Finding the biaxial strain in the (001) plane that gives Mg3As2 (Pn-3m) a set band gap

Find, with r2SCAN in VASP, the biaxial strain in the (001) plane that gives Mg3As2 (Pn-3m) a band gap of 0.904 eV within 0.020 eV. Runs are possible only at 0, +0.8, +1.6 and +2.4 %.

The first run, at 0 %, gives 1.244 eV. Since the first run, at an end setting, already gave a value that is too high, only one side is left. Next: +1.6 %, giving 1.030 eV. A linear estimate puts the target at about +2.54 %, so +2.4 % is next and gives 0.915 eV. The target of 0.904 eV is met within the tolerance, and the search stops here.